## A wanted degree of spin polarisation near the Fermi level among crystals that contain iron

Among 11 crystals that contain iron, the one with a degree of spin polarisation near the Fermi level of 76 %, within 2 %, is sought. The degree of spin polarisation near the Fermi level is calculated for one candidate at a time, with RPBE in GPAW. Relaxation of the structures was done beforehand, with PBEsol. Known values of mean atomic mass are given for all candidates in the following table.

\begin{tabular}{lrr}
\hline
candidate & structure & mean atomic mass (u) \\
\hline
FeBiSe3 & R3m & 100 \\
LiFeAgTe2 & C2/m & 85 \\
FeB & Pnma & 33 \\
TiFeSb2O6 & Pmm2 & 44 \\
La2AlFeO6 & Fm-3m & 46 \\
FeCu & P4/mmm & 60 \\
LaFeO3 & cubic perovskite & 49 \\
FeNiPdPt & Pmmm & 104 \\
ScFe2BiO6 & R3 & 46 \\
HfFe2PbO6 & R32 & 59 \\
Fe3Sn & Fm-3m & 72 \\
\hline
\end{tabular}

It has been found for crystals that contain iron that, where the mean atomic mass is higher, the degree of spin polarisation near the Fermi level is mostly lower. This guides the search. The search begins with LaFeO3. It gives 64 %. This is too low. So a crystal with a lower mean atomic mass is taken next: FeB, with 33 u. It gives 75 %. This crystal is accordingly the one looked for, and no further crystals are examined.